Finding the share of Hf replaced by Ti that gives ZrHf3O8 (P-42m) a chosen density

The goal is the share of Hf replaced by Ti at which ZrHf3O8 (P-42m) has a density of 9.42 g/cm³, to within 0.20 g/cm³. Each run uses PBEsol in Quantum ESPRESSO. Runs are possible only at 0, 33.3, 66.7 and 100 %.

At 33.3 %, the result is 8.11 g/cm³. That is too low. One run does not show which way to go, so we try 66.7 %. This gives 6.60 g/cm³. By a linear estimate, the target lies at about 4 %. The closest available setting is 0 %, and it gives 9.54 g/cm³. The target is 9.42 g/cm³, and this result lies within the tolerance. We stop here.

Here are all the runs, in the order they were done.

```
share replaced (%)  density (g/cm³)
33.3                           8.11
66.7                           6.60
0                              9.54
```